At what strain along [001] under uniaxial stress does the maximum zone-centre phonon frequency without LO shift of GaAlN2 (P4/mmm) come to 662.93 cm⁻¹, within 3.00 cm⁻¹? To answer this, we ran calculations with PBE in VASP at a sequence of settings. The set of settings we were able to run comprises -3, -2, -1 and 0 % and nothing else.

We began at 0 % and obtained 625.54 cm⁻¹. Since the first result was too low and had come from a setting at the edge of the range, every remaining candidate lay on a single side of it. The search moved to -2 %, and this run gave 664.77 cm⁻¹. The result matches the target of 662.93 cm⁻¹ within the tolerance, and with two runs made the search was finished. By interpolation between the runs, exactly 662.93 cm⁻¹ corresponds to a setting of about -1.91 %.